Using GPAW with PBE, we calculate the ionisation energy of 12 films that contain fluorine, one at a time, until one reaches 4.391 eV within 0.200 eV. From earlier calculations, the candidates have the following values of band gap.

```
candidate      crystal structure    film  band gap (eV)
SrAgSeF(100)              P4/nmm   4.2 Å          1.049
Al4N3F3(100)                  C2   4.1 Å          0.402
SnF2(001)               P4_12_12  19.3 Å          3.302
BaGeF6(11-20)               R-3m   7.5 Å          5.732
PbClF(11-20)            P6_3/mmc   6.4 Å          3.345
NaInF4(11-20)               R-3m   7.8 Å          4.123
SrCa2F6(110)                Immm   9.8 Å          6.441
ZnF2(110)                 rutile   6.8 Å          3.373
Cs2HF(11-20)                R-3m   8.8 Å          2.316
LiHF2(11-20)                R-3m   4.6 Å          7.177
MgF2(100)                 rutile  11.7 Å          6.420
K2SiF6(110)                Fm-3m  11.7 Å          6.696
```

In earlier results for films that contain fluorine, candidates with a larger band gap were mostly those with a higher ionisation energy. This informs which one we try next.

Our first calculation, for LiHF2(11-20), yields 7.983 eV.

The value is above the target. The next candidate should have a smaller band gap. SnF2(001) has 3.302 eV, and it gives 5.688 eV.

The last two results point, on a straight line, to a band gap of about 1.112 eV. The nearest remaining crystal is SrAgSeF(100), with 1.049 eV, giving 4.427 eV.

This crystal fits the search, and no further candidates need to be checked.